## Finding the biaxial strain in its plane that gives BN (single layer) a desired minimum direct gap

Here the question is at which biaxial strain in its plane the minimum direct gap of BN (single layer) comes to 4.65 eV (within 0.01 eV). Calculations with PBE in ABINIT provide the answer. Runs are available at -1, 0, +1 and +2 % and at no other settings.

The first run, at +2 %, gives 4.49 eV. Because the first run was already at a limit of the range and came out too low, the remaining choices all fall on one side. 0 % was next in line and produced 4.65 eV. This is close enough to 4.65 eV to satisfy the tolerance, and the search stops at this point.